Task: find the pressure at which the mean nearest-neighbour distance of KI (rock salt) reaches 3.37 Å, within 0.01 Å. We answer this with PBEsol calculations in VASP. The available settings are 0, 1, 2, 3 and 4 GPa. No other values can be used.

The first run is at 0 GPa. It gives 3.51 Å. With 1 GPa we get 3.43 Å. We chose this setting because the last value was too high and pressure usually brings the atoms closer together. A linear estimate from the last two runs gives about 1.8 GPa. The nearest setting available is 2 GPa. There we get 3.37 Å. At 2 GPa we get 3.37 Å. This meets the target of 3.37 Å. It took three runs.